Calculations with G0W0@PBE in VASP 6.6.1 are used to determine the strain along [001] under uniaxial stress at which TiO2 (P4_2/mnm) attains a minimum direct gap of 3.00 eV, to within 0.01 eV. All structures had first been relaxed with PBE, and the present calculations were carried out on these relaxed structures. At our disposal are runs at the settings -1.2, 0, +1.2 and +2.4 % and at no others, and it is within this set that the answer has to be found.

At 0 %, the starting point, the result is 3.04 eV. As the result is too high and one run is not enough to tell the direction, we try −1.2 % next, which gives 3.12 eV. Going the other way, since the last step led away from the target, we try +1.2 % and obtain 3.00 eV. The result falls within the tolerance of the target, and the search is complete after three runs.